Using PET-OMat-S in UPET, we calculate the mean nearest-neighbour distance of one candidate after another from 9 crystals that contain lanthanum until one comes within 0.0200 Å of 2.7793 Å.

The mean atomic mass is already known for every candidate and is listed in the table below.

```
candidate	mean atomic mass (u)
LaOs4As12 (Im-3)	105.82
KLaTiO4 (P4/nmm)	41.41
LaYSc2O6 (I-42m)	41.37
LaN (P6_3/mmc)	76.46
LaPd5 (P6/mmm)	111.83
LaScTa2S8 (Cm)	66.85
La2Al3Ga3Pd4 (P6/mmm)	82.80
La2AlRuO6 (I4/m)	50.19
La2Ni3 (Cmce)	90.78
```

The choice is guided by earlier results for crystals that contain lanthanum, in which those with a higher mean atomic mass mostly have a larger mean nearest-neighbour distance as well. For the first candidate, LaYSc2O6, the mean nearest-neighbour distance comes out at 2.1392 Å. The result is below the target. We therefore move to a higher mean atomic mass and take LaPd5 (111.83 u), which gives 2.7749 Å. This crystal is therefore the one we were looking for, and no further candidates need checking.